# Matching a required volume per atom within crystals that contain carbon

Target: volume per atom of 16.5 Å³ (tolerance 0.3 Å³). Candidates: 8 crystals that contain carbon. Method: PBE, VASP 6.6.1, one candidate per run. Mean atomic mass is already known for each candidate:

| candidate | structure | mean atomic mass (u) |
|---|---|---|
| MgC | Immm | 18.2 |
| Ti3C | Fm-3m | 38.9 |
| B3C2 | Cmmm | 11.3 |
| NaBe6C3 | Cmmm | 11.3 |
| NdCdC | P4/mmm | 89.6 |
| CO2 | P6/mmm | 14.7 |
| Zr2NbC3 | Cmmm | 51.9 |
| BeNi3C | Pm-3m | 39.4 |

For crystals that contain carbon, earlier results indicate that the volume per atom is mostly larger where the mean atomic mass is higher. Candidates are selected accordingly.

1. First calculated: B3C2, with a volume per atom of 8.0 Å³.
2. The result falls short of the target. The next choice, Zr2NbC3, has a higher mean atomic mass of 51.9 u and gives 13.6 Å³.
3. This is too low, so a crystal with a higher mean atomic mass is next: NdCdC, with 89.6 u. It gives 20.6 Å³.

The search ended without a match. Based on the results so far and the rule that guided the search, the wanted crystal should have a mean atomic mass between 51.9 u and 89.6 u. None of the untried candidates lies in that range. The closest result was that of Zr2NbC3, at 13.6 Å³.